Finding the share of Re replaced by Fe at which TiRe (CsCl type) reaches a target Poisson's ratio

We want to know at which share of Re replaced by Fe the Poisson's ratio of TiRe (CsCl type) comes to 0.341, allowing 0.003 either way. PBEsol calculations in VASP 6.6.1 will tell us. You can only run the calculation at the following settings: 0, 25, 50, 75 and 100 %.

Our first run is at 25 %. The result is 0.316. The value lies below the target, and one run alone does not show the direction. So we also calculate at 50 % and get 0.304. That moved away from the target. We therefore turn around and try 0 %, which gives 0.342. That meets the target of 0.341 within the tolerance, and the search ends. For exactly 0.341, interpolating between the runs gives a setting of about 1.0 %.

For reference, the following table collects every run from this section in the order they were done.

| share replaced (%) | Poisson's ratio |
|---|---|
| 25 | 0.316 |
| 50 | 0.304 |
| 0 | 0.342 |